This study searches for the share of Hf replaced by Zr that brings the band gap of Y2Hf2O7 (Fd-3m) to 2.765 eV, to within 0.020 eV, using LDA calculations in GPAW. The calculations start from structures that had previously been relaxed with PBE. Runs can be performed at 0, 25, 50, 75 and 100 %, and at no settings in between.

The search begins at 25 %, with a result of 3.043 eV. This is too high, and a single run does not show which direction to go, so a second run is made at 75 %. It gives 2.839 eV.

A straight line through the last two runs reaches the target at about 93 %. The nearest available setting is 100 %, which gives 2.763 eV. This meets the target of 2.765 eV within the tolerance, so the search stops after three runs.